Among 11 crystals that contain tin, a crystal with a band gap of 3.33 eV, within 0.10 eV, is sought. Calculations with mBJ in VASP 6.6.1 are carried out for one candidate after another. All calculations were performed on structures previously relaxed with PBE. The candidates are listed below together with their known mean atomic mass.

<table>
<tr><th>candidate</th><th>structure</th><th>mean atomic mass (u)</th></tr>
<tr><td>Si2GeSn3O12</td><td>P1</td><td>37.6</td></tr>
<tr><td>GeSnTeS</td><td>Cm</td><td>87.8</td></tr>
<tr><td>SrSn2PbO6</td><td>Amm2</td><td>62.8</td></tr>
<tr><td>Ge3SnTe4</td><td>Cmmm</td><td>105.9</td></tr>
<tr><td>Si3Sn</td><td>Fmm2</td><td>50.7</td></tr>
<tr><td>HfSiGeSnO8</td><td>Imm2</td><td>43.8</td></tr>
<tr><td>ZrHf2SnS8</td><td>C2/m</td><td>68.6</td></tr>
<tr><td>Ba3Ti2SnO9</td><td>Cm</td><td>51.4</td></tr>
<tr><td>SrSnO3</td><td>P4/mbm</td><td>50.9</td></tr>
<tr><td>Sn4SeS7</td><td>R3m</td><td>64.9</td></tr>
<tr><td>Mg2SiSnO6</td><td>Cm</td><td>29.1</td></tr>
</table>

The choice was guided by earlier results for crystals that contain tin, in which the band gap is mostly smaller where the mean atomic mass is higher. The first candidate is SrSn2PbO6, and its band gap comes out as 2.19 eV. A crystal with a lower mean atomic mass is required, as the last value is too low. HfSiGeSnO8, whose mean atomic mass is 43.8 u, yields 3.30 eV. The target of 3.33 eV is matched within the tolerance by this crystal, and the search was closed after two runs.